Calculations with PBEsol in VASP 6.6.1 were used to find the pressure that brings the minimum direct gap of Zr2HfO6 (I4/mmm) to 3.644 eV within 0.006 eV. Within this data set, the setting takes the values 0, 3, 6 and 12 GPa only.

A first run was made at 0 GPa. It gives 3.612 eV. An end setting was used first and its value is too low. Only one side is left to search, and 6 GPa comes next, with 3.678 eV. From a straight line through the previous two runs, the target is expected at about 2.9 GPa. The next run was therefore made at 3 GPa and gives 3.646 eV. With this result inside the tolerance, the search is complete. It required three runs.